This memo describes a search for the number of layers at which AlHO2 (Cmc2_1) has a minimum direct gap of 6.54 eV, within 0.01 eV. Each run is a calculation with PBE0@PBE in GPAW. The crystal structures had been relaxed with r2SCAN+D3(BJ) before these calculations were run. Only the settings 1, 2, 3 and 5 layers can be used for the calculations.

A first run at 2 layers gives 6.69 eV.
The value is too high, and a single run does not indicate the direction. A second run at 3 layers therefore follows, and it gives 6.70 eV.
The value moved away from the target, so the search continues on the other side, at 1 layer. It gives 6.54 eV.
That is within the accepted range of the target, so the search finishes here.